At what biaxial strain in the (11-20) plane is the minimum direct gap of Al3InP4 (P3m1) equal to 3.027 eV, within 0.020 eV? PBEsol0 calculations in PySCF 2.15.1 give the answer. All geometries come from an earlier relaxation with PBE. Calculations can be done at 0, +1, +2 and +3 % and at no other setting.

At +2 % the result is 2.925 eV. Too low. One point gives no direction, so the next run is at +3 %, with 2.726 eV. Wrong direction. The next run is on the other side, at 0 %, with 3.061 eV. The target sits between the runs at 0 % and +2 %, so the next run is at +1 %, with 3.014 eV. That result is close enough to 3.027 eV. The search stops after four runs. Interpolation puts the exact value of 3.027 eV at about +0.72 %.